### Computational search for a given effective electron mass in crystals of space group P3m1

Among 12 crystals of space group P3m1, one with an effective electron mass of 0.10 mₑ, within 0.02 mₑ, is sought. The effective electron mass is calculated for one candidate at a time at the PBE level with SIESTA. Prior to these calculations, all structures were relaxed with PBEsol. Values of the band gap from earlier calculations are given below for all candidates.

| candidate | band gap (eV) |
|---|---|
| MgZn2CdS4 | 2.1 |
| Al4GaBN6 | 3.7 |
| MgZnHgTe3 | 0.7 |
| La2YScO6 | 3.6 |
| MgZn2CdO4 | 0.6 |
| Zn5CdTe5Se | 0.7 |
| ZnCdSeS | 0.8 |
| NaAgBrCl | 2.2 |
| La2YAlO6 | 2.7 |
| NaAg2IBr2 | 1.6 |
| ZnS | 2.6 |
| Sc2GaBN4 | 2.6 |

The choice of candidates is guided by earlier results for crystals of space group P3m1, in which those with a larger band gap mostly show a larger effective electron mass. A value of 0.18 mₑ is obtained for ZnS, the first candidate. A smaller band gap is sought next because the value is too high, and NaAgBrCl, with a band gap of 2.2 eV, gives 0.35 mₑ. Contrary to expectation, the result for NaAgBrCl departs further from the target. The band gap thus provides only a partial guide, and the search goes on. A smaller band gap is sought next because the value is too high, and NaAg2IBr2, with a band gap of 1.6 eV, gives 0.23 mₑ. Taking a straight line through the preceding two results, a band gap near 0.9 eV is predicted. Among the remaining crystals, ZnCdSeS (0.8 eV) is nearest and yields 0.11 mₑ. This crystal is therefore the one sought, and the search was ended after four runs.